## Share of P replaced by As as a means to set the density of InP (zinc blende)

This section finds the share of P replaced by As at which InP (zinc blende) has a density of 4.6 g/cm³, within 0.1 g/cm³. The runs use PBE in GPAW. The available runs are limited to 0, 25, 50, 75 and 100 %.

A first run is made at 100 %. The result is 5.4 g/cm³. Too high a result at the end of the range leaves only one direction open. The first run gave such a result. The next run therefore uses 50 %. It yields 5.0 g/cm³.

The value moved toward the target but did not reach it. So the next run is at 0 %, further along. It gives 4.6 g/cm³. This meets the target of 4.6 g/cm³ within the tolerance. The search is complete.

All runs described above are collected in the following table. They appear in the order of calculation.

```json
[
  {"share replaced (%)": 100, "density (g/cm³)": 5.4},
  {"share replaced (%)": 50, "density (g/cm³)": 5.0},
  {"share replaced (%)": 0, "density (g/cm³)": 4.6}
]
```